This search concerns Al4In3As4P3 (R3m): which pressure brings its density to 4.217 g/cm³, within 0.010 g/cm³? Each run is a calculation with PBE+D3(BJ) in SIESTA. Calculations are possible at 0, 1.5, 3 and 4.5 GPa and at no other settings.

A first run is made at 0 GPa. It gives 4.136 g/cm³. It is known that pressure raises the density. With the current value too low, this points to 3 GPa as the next setting, which gives 4.303 g/cm³.

The last two runs, joined by a straight line, point to about 1.5 GPa. At 1.5 GPa, the nearest setting available, the result is 4.222 g/cm³. This agrees with the target of 4.217 g/cm³ within the tolerance. The search stops.